# Finding the pressure at which SrZrAl2O6 (R32) reached a chosen lattice parameter c

Our goal was a lattice parameter c of 12.4812 Å, within 0.0200 Å, for SrZrAl2O6 (R32). The question was which pressure gave this, and we found out by calculation with PET-MAD-S 1.6 in UPET. We restricted ourselves to 0, 3, 6 and 12 GPa, because no calculations could be carried out at any other setting.

We started at 0 GPa and got 12.7928 Å. We were too high at this stage. Since pressure usually shortens the lattice parameters, we moved to 3 GPa, on the side that should correct this. That run gave 12.7049 Å. A straight line through the last two runs reached the target at about 10.6 GPa. The nearest setting available was 12 GPa, which gave 12.4837 Å. The value lay within the tolerance, and the search was complete after three runs.

The runs described so far are gathered in the following table, in the order in which they were done.

```
pressure (GPa)	c (Å)
0	12.7928
3	12.7049
12	12.4837
```